Formation energy across crystals that contain tin: locating a target value

To find a crystal with a formation energy of -1.0522 eV/atom within 0.1000 eV/atom among 11 crystals that contain tin, candidates are calculated one after another with revPBE in SIESTA 5.4.2. Earlier calculations provide the volume per atom of all candidates, as summarized below.

```
candidate           volume per atom (Å³)
Ba2TiSnO6 (P4/mmm)                14.174
Zr2GeSnO8 (I-42m)                 11.572
Hf3SnO8 (P-43m)                   11.534
CaSn3 (Cu3Au type)                28.519
SrTiSnPbO6 (F-43m)                13.483
Ca2HfSnO6 (Fm-3m)                 13.972
ZnSnN2 (P3m1)                     14.571
Sr2ZrSnO6 (P4/mmm)                14.623
Si2GeSn (P3m1)                    25.530
Si3Sn (Pmma)                      24.243
GeSnO4 (Cmmm)                     11.587
```

For crystals that contain tin, earlier results link a larger volume per atom with a higher formation energy in most cases, which indicates where to look next. First, Si2GeSn is calculated, giving a formation energy of 0.1695 eV/atom. The next candidate, Sr2ZrSnO6, has a smaller volume per atom of 14.623 Å³, chosen because the last result was too high. Its result is -2.6144 eV/atom. With the result below the target, the search moves to a larger volume per atom and takes Si3Sn (24.243 Å³), which gives 0.1145 eV/atom. The results so far, read with the rule that directed the search, narrow the volume per atom of the wanted crystal to the range from 14.623 Å³ to 24.243 Å³. No candidate not yet computed falls within it, so the search ends here after three runs. The best approach to the target of -1.0522 eV/atom was 0.1145 eV/atom, obtained for Si3Sn.